### On the choice of biaxial strain in the (100) plane that gives AlGa3O6 (Cm) a desired density

The question here is at which biaxial strain in the (100) plane the density of AlGa3O6 (Cm) reaches 5.238 g/cm³, within 0.007 g/cm³, and calculations with PBE in VASP are used to answer it. The search is confined to the settings -2.4, -1.6, -0.8 and 0 %, since these are the only ones at which a run can be made.

A first calculation at 0 % yields 5.147 g/cm³.

It is known that stretching a crystal usually lowers its density. With the current value too low, this fixes the side on which the search must continue, and the run with −1.6 % returned 5.215 g/cm³.

The last two runs, joined by a straight line, suggest that the target is reached at about −2.14 %. We therefore take −2.4 %, the nearest setting, and obtain 5.251 g/cm³.

With −2.4 % and −1.6 % adjacent among the available settings and their results lying on opposite sides of 5.238 g/cm³, no setting remains that could satisfy the tolerance. The nearest result, 5.251 g/cm³, comes from −2.4 %. A linear estimate between the two suggests that the target would be met at about −2.11 %.